Here the goal is a mean nearest-neighbour distance of 1.8144 Å for MgZnSi2O6 (R3), within 0.0010 Å, and the setting to vary is strain along [11-20] under uniaxial stress. All runs use PET-OMAD-S in UPET. As for the grid, it covers -3.6, -2.4, -1.2 and 0 % and nothing in between, since no other settings could be run.

The first run, at -3.6 %, gives 1.7999 Å. Here the physics helps: stretching a crystal usually moves its atoms apart. With the current value too low, the search moves to -2.4 %, giving 1.8053 Å. The last two results, joined by a straight line, hit the target at roughly -0.4 %. So next is 0 %, giving 1.8178 Å. Linearly, the last two runs point to about -0.7 %. I used -1.2 %, the nearest setting, and got 1.8113 Å. In the end no available setting works. The target, 1.8144 Å, lies between the results of the neighbouring settings -1.2 % and 0 %, and both fall outside the tolerance. -1.2 % is closest, at 1.8113 Å, and a straight-line estimate between the two puts the target near -0.6 %.